**Looking among crystals of space group I-4 for one with a given band gap**

The question is which of 12 crystals of space group I-4 has a band gap of 2.1 eV, within 0.1 eV. The band gap is calculated for one candidate at a time with r2SCAN in GPAW.

Earlier calculations already give the mean nearest-neighbour distance for every candidate, as listed here:

| candidate | mean nearest-neighbour distance (Å) |
|---|---|
| CdHg4Te4Se | 2.766 |
| Ga2HgSe4 | 2.462 |
| Al2CdSe4 | 2.438 |
| In4SeC2S | 2.301 |
| Ag2HgI4 | 2.853 |
| Ge5SnPb4 | 2.699 |
| GeSnS4 | 2.256 |
| LiGa2AgTe4 | 2.666 |
| Al4SeC2S | 2.082 |
| In2HgSe4 | 2.618 |
| GaCuHg2S4 | 2.371 |
| BaCaZrHfO6 | 2.196 |

Since earlier results for crystals of space group I-4 show that a larger mean nearest-neighbour distance mostly comes with a smaller band gap, that relation is used to decide which candidate to try.

1. For the first candidate, Ge5SnPb4, the calculated band gap is 0.0 eV.
2. That is too low, so the next candidate should have a mean nearest-neighbour distance that is smaller: GeSnS4, with 2.256 Å. It gives 2.6 eV.
3. From a straight line through the last two points, the target should lie at a mean nearest-neighbour distance of around 2.341 Å. GaCuHg2S4, at 2.371 Å, is the closest of those left and gives 0.2 eV.
4. A straight line through the last two results puts the target at a mean nearest-neighbour distance of about 2.280 Å. Of the remaining candidates, In4SeC2S comes closest at 2.301 Å, and it gives 0.8 eV.

Unfortunately this one ends without a hit. Every result so far, read together with the rule that steered the search, points to a mean nearest-neighbour distance between 2.256 Å and 2.301 Å, and none of the candidates we haven't tried yet lies in that range. For the record, GeSnS4 came closest to 2.1 eV with 2.6 eV.